Among 11 crystals of space group Cmc2_1, one is sought whose volume per atom lies within 0.20 Å³ of 15.52 Å³. Each candidate is calculated in turn with PBE+U in VASP.

Below is the known mean atomic mass of every candidate.

```
candidate,mean atomic mass (u)
BaNiF4,45
SrV2Ru2O9,38
Cr2GeO5,32
TiAlFeO5,26
LiFeF3,24
Na6NiO4,24
CaSmCrO4,44
BaCoF4,45
NaCo4BiO7,45
VBi2O5,69
Mn3Ag2SnO8,45
```

Earlier results for crystals of space group Cmc2_1 show that those with a higher mean atomic mass mostly have a larger volume per atom. This guides the choice of candidates. The search starts with SrV2Ru2O9, which gives 12.45 Å³. The result falls short of the target. The next candidate therefore has a higher mean atomic mass: VBi2O5 (69 u), which gives 16.04 Å³. Too high. Moving to a lower mean atomic mass, the search takes BaCoF4, whose mean atomic mass is 45 u, and obtains 15.56 Å³. This crystal meets the target of 15.52 Å³, which concludes the search after three runs.